Adjusting biaxial strain in the (0001) plane to reach a chosen volume per atom in AlGaSbP (R3m)

The task was to determine at which biaxial strain in the (0001) plane AlGaSbP (R3m) has a volume per atom of 24.486 Å³ to within 0.050 Å³. I answered it with MACE-MPA-0 runs in MACE 0.3.16. I can only run calculations at the following settings: -1, 0, +1 and +2 %.

I started at 0 % and obtained 24.843 Å³. The value so far is too high. Since stretching a crystal usually gives it more volume, I moved to −1 %, which gave 24.515 Å³. The result lies within the tolerance of the target, so no further runs are needed.